Target density of HfO2 (P4_2/nmc): search over share of Hf replaced by Sn

Which share of Hf replaced by Sn gives HfO2 (P4_2/nmc) a density of 10.166 g/cm³, within 0.200 g/cm³? This is determined with BEEF-vdW in VASP. No settings other than 0, 25, 50, 75 and 100 % are available for runs.

A first run at 50 % yields 8.539 g/cm³. This is too low, and one run does not show which way to go. A second run at 100 % gives 6.913 g/cm³. That step went the wrong way. Reversing to 25 % gives 9.381 g/cm³. A linear estimate through the last two results gives about 1 %. Nearest available is 0 %: 10.253 g/cm³. That is close enough to the target, so the search stops here.

The table below gives every run in order of execution.

\begin{tabular}{lr}
\hline
share replaced (\%) & density (g/cm³) \\
\hline
50 & 8.539 \\
100 & 6.913 \\
25 & 9.381 \\
0 & 10.253 \\
\hline
\end{tabular}